Target: volume per atom of LuH2 (fluorite) equal to 10.429 Å³ within 0.020 Å³, varying biaxial strain in the (110) plane. Method PET-OMAD-S, code UPET. There are no runs outside -0.75, 0, +0.75 and +1.5 %, so intermediate settings cannot be checked.

I began at +0.75 % and got 10.332 Å³.

The last value is too low, and stretching a crystal usually gives it more volume. The next setting is therefore +1.5 %, with a result of 10.442 Å³.

The target was 10.429 Å³, and this result is within the tolerance, which ends the search.